Which of these 12 crystals that contain carbon has a longitudinal speed of sound of 3.207 km/s, within 0.090 km/s? The longitudinal speed of sound is calculated with PET-OMAD-S in UPET 0.3.1, one candidate at a time.

Here is the volume per atom for each candidate, taken from earlier calculations.

```
candidate	volume per atom (Å³)
Sc2GaC2 (I4/mmm)	13.41
Ca2YPC (P4/mmm)	21.66
Ti4Ge3C (Pm)	16.50
Cs3RbPd2C4 (Cm)	27.62
Zr2Ta2CN (P3m1)	14.67
HfTaC2 (P-3m1)	12.13
Nb8C3N3 (C222)	12.01
Ge7C (Pmn2_1)	19.72
NbSnC2 (R3m)	14.99
NbVPC (R3m)	12.25
VWC2 (P-6m2)	11.23
Al4TeSeC2 (R3m)	17.79
```

Earlier results for crystals that contain carbon show that those with a larger volume per atom mostly have a lower longitudinal speed of sound. This helps decide which candidate to try next. Starting with NbSnC2, we get 5.825 km/s. Since that is too high, we pick Cs3RbPd2C4, whose volume per atom is larger at 27.62 Å³. Its result is 3.267 km/s. This crystal is the one we were after, and the search ends.